The question here is which of 9 crystals of space group C2/c has a minimum direct gap of 2.6 eV, within 0.1 eV. We calculate the minimum direct gap for one candidate at a time with PBE in VASP.

We start from the mean nearest-neighbour distance of the candidates, which earlier calculations have already provided.

| candidate | mean nearest-neighbour distance (Å) |
|---|---|
| Ca3Ga2N4 | 2.134 |
| Li2PbO2 | 1.910 |
| CO2 | 1.380 |
| PdP2 | 2.269 |
| NiP2 | 2.206 |
| Ca3In2N4 | 2.267 |
| Ca3Al2N4 | 2.096 |
| Na6Sn2S7 | 2.588 |
| SiSn | 2.506 |

For crystals of space group C2/c, earlier results suggest that the mean nearest-neighbour distance and the minimum direct gap tend to move in opposite directions: a larger mean nearest-neighbour distance mostly means a smaller minimum direct gap. That guides which candidate to try.

Starting with Na6Sn2S7, we get 2.1 eV. The result is below the target, so we move to a smaller mean nearest-neighbour distance and try SiSn, at 2.506 Å. It gives 0.4 eV. The result for SiSn moved away from the target, against the rule of thumb, so the mean nearest-neighbour distance is not all that counts here. We carry on with the search. To bring the value up, we choose a crystal with a smaller mean nearest-neighbour distance, namely Ca3Ga2N4 (2.134 Å). The result is 1.9 eV. From the last two results, a straight line suggests a mean nearest-neighbour distance of about 1.960 Å. Among the remaining crystals, Li2PbO2 with 1.910 Å is closest. It gives 2.5 eV. So this crystal matches within the tolerance, and the search stops here.